Among 12 crystals of space group P-6, one with a density of 10.0 g/cm³ to within 0.4 g/cm³ is sought. Each candidate in turn is calculated with PBEsol in GPAW 26.7.0.

Below, each candidate is listed with its mean atomic mass, which is already known.

\begin{tabular}{lr}
\hline
candidate & mean atomic mass (u) \\
\hline
Pd3Ru3Si2Ge & 83.5 \\
TaRuC2 & 76.5 \\
Ti6SiSnB & 49.4 \\
Hf6SiSnB & 136.5 \\
Ta3Ir3SiGe2 & 143.7 \\
Sc6SiSnB & 47.5 \\
Y3CuTeSeS3 & 70.3 \\
Pd4SiGe & 87.7 \\
Si3Sn3P8 & 49.2 \\
Zr6SiSnB & 78.3 \\
Nb3Co3Si2Ge & 64.9 \\
Ta2VP3 & 84.3 \\
\hline
\end{tabular}

Since earlier results for crystals of space group P-6 mostly pair a higher mean atomic mass with a higher density, the candidates are chosen accordingly.

First, Zr6SiSnB is calculated. Its density comes out as 6.8 g/cm³. The result is too low. The next candidate therefore has a higher mean atomic mass: Ta2VP3, at 84.3 u, which gives 8.4 g/cm³. By a linear estimate, a mean atomic mass of about 90.3 u should meet the target. Among the remaining crystals, Pd4SiGe lies nearest with 87.7 u. Its result is 10.1 g/cm³. This crystal is therefore the one sought, and the search ends.